We searched for the share of N replaced by C that brought the formation energy of TaNbN (P31m) to -0.9490 eV/atom, to within 0.0200 eV/atom, using PBEsol calculations in VASP. Only a fixed set of settings was available for the simulations: 0, 33.3, 66.7 and 100 %.

The initial run was made at 0 % and gave -1.0916 eV/atom. Since the first run, at one end of the settings, had landed too low, the remaining candidates all lay on one side of it. The calculation at 66.7 % followed and returned -0.7731 eV/atom. A linear estimate from the last two runs put the target near 30 %, so the run was made at 33.3 %, the closest setting available. It gave -0.9493 eV/atom. That settled it. The result lay within the tolerance, and three runs had been enough.